We want to find, among 9 crystals that contain copper, a crystal with a formation energy of -0.842 eV/atom, allowing 0.090 eV/atom either way. The formation energy is calculated one candidate after another with r2SCAN in VASP 6.6.1. For each candidate, the mean nearest-neighbour distance has been calculated before, and we gather these values in the table below.

```
candidate          mean nearest-neighbour distance (Å)
ScInCu2O4 (C2/m)                                  1.91
Mg3CuO4 (Pm-3m)                                   2.10
TiAl2NiCu4 (Pmmm)                                 2.57
ZnCu2GeSe4 (Ama2)                                 2.40
Cu3Sn (P6_3/mmc)                                  2.61
ZrCuGe2 (P4/nmm)                                  2.60
In5Ni4Cu (P4/m)                                   2.69
AlCuF4 (P-43m)                                    1.75
Cu3AsSe3 (R3c)                                    2.43
```

To guide the choice, we use what earlier results for crystals that contain copper show, namely that a larger mean nearest-neighbour distance usually comes with a higher formation energy.

We start with In5Ni4Cu, for which the calculation gives -0.090 eV/atom. This is too high, so we turn to a crystal with a smaller mean nearest-neighbour distance: Cu3AsSe3, whose mean nearest-neighbour distance is 2.43 Å. It gives -0.121 eV/atom. The value lies above the target, so the next candidate should have a smaller mean nearest-neighbour distance. We take Mg3CuO4, with 2.10 Å, and obtain -2.453 eV/atom. Joining the last two results by a straight line, we expect the target near a mean nearest-neighbour distance of 2.33 Å. The closest remaining candidate is ZnCu2GeSe4, at 2.40 Å, which yields -0.437 eV/atom. We now check whether any candidate remains worth computing. The results collected so far, interpreted through the rule that guided the search, indicate that the wanted crystal has a mean nearest-neighbour distance between 2.10 Å and 2.40 Å. Among the untried candidates there is none with a mean nearest-neighbour distance in that range, so the search for -0.842 eV/atom ends here after four runs. The closest value we reached was -0.437 eV/atom, belonging to ZnCu2GeSe4.